The volume per atom of ScAl2GaN4 (P3m1) as a function of biaxial strain in the (0001) plane

For ScAl2GaN4 (P3m1), which biaxial strain in the (0001) plane brings the volume per atom to 11.373 Å³, give or take 0.020 Å³? We find out by running PET-MAD-S 1.6 in UPET. In this set of calculations, runs are possible at -1.5, -0.75, 0, +0.75 and +1.5 % and nowhere in between.

Our first calculation is at +0.75 %, and it gives 11.736 Å³. The current value is too high. From physics, stretching a crystal usually gives it more volume, so the search moves on to 0 %. The result is 11.620 Å³. A straight line through the last two runs reaches the target at about −1.60 %. The nearest available setting is −1.5 %, and it gives 11.380 Å³. That meets the target, so we stop after three runs.

The table below lists all the runs described above, in the order they were made.

```
strain (%)  volume per atom (Å³)
0.75                      11.736
0                         11.620
−1.5                      11.380
```